Which of 14 crystals that contain silicon has a mean nearest-neighbour distance of 1.927 Å, within 0.040 Å? The mean nearest-neighbour distance is calculated with optB88-vdW in CP2K 2026.2, one candidate at a time.

Known values of the mean atomic mass for the candidates are listed here.

| candidate | structure | mean atomic mass (u) |
|---|---|---|
| Si3Ge3N8 | P-6 | 29.59 |
| ZrHfSi2O8 | I-4m2 | 37.82 |
| TiSi2O6 | C222 | 22.23 |
| HfSiGe | Fdd2 | 93.07 |
| CaSi | Cmcm | 34.08 |
| Si3GeO8 | C2/m | 23.74 |
| Si5GeN8 | Pm | 23.22 |
| CrSi2 | P6_222 | 36.06 |
| ZrTaSi | P4/nmm | 100.09 |
| SiGe3 | P-4m2 | 61.49 |
| Si6GeC5 | P3m1 | 25.10 |
| Si11Ge | Pmm2 | 31.80 |
| HfSi | Pnma | 103.29 |
| SiGeSnN4 | Cm | 39.35 |

Earlier results for crystals that contain silicon show that those with a higher mean atomic mass mostly have a larger mean nearest-neighbour distance. This guides the choice of the next candidate. First comes Si3Ge3N8, whose mean nearest-neighbour distance is 1.775 Å. Too low, so we move to a higher mean atomic mass. For ZrHfSi2O8, with 37.82 u, the result is 1.716 Å. The rule of thumb fails for ZrHfSi2O8, whose result moved away from the target. The mean atomic mass is therefore not the only thing that counts. To raise the value, the next candidate is SiGe3, with a higher mean atomic mass of 61.49 u. It gives 2.460 Å. Joining the last two results by a straight line gives a mean atomic mass of about 44.53 u. Among those left, SiGeSnN4, at 39.35 u, is nearest. Its result is 1.926 Å. This crystal is the one sought, and the search ends.